**On the strain along [100] under uniaxial stress required for a prescribed mean nearest-neighbour distance of Si2Ge (C2/m)**

For Si2Ge (C2/m), the strain along [100] under uniaxial stress is sought that yields a mean nearest-neighbour distance of 2.3787 Å, with a tolerance of 0.0007 Å. Answers are obtained from PBEsol calculations carried out with GPAW. Calculations could be carried out only at 0, +1.2, +2.4 and +3.6 %.

The first run, at +3.6 %, gives 2.3812 Å. The value obtained so far is too high. Since stretching a crystal usually moves its atoms apart, the next run used +2.4 %, which gave 2.3782 Å. The result agrees with the target of 2.3787 Å within the tolerance, which concludes the search. Between the runs, a value of exactly 2.3787 Å is expected near +2.60 %.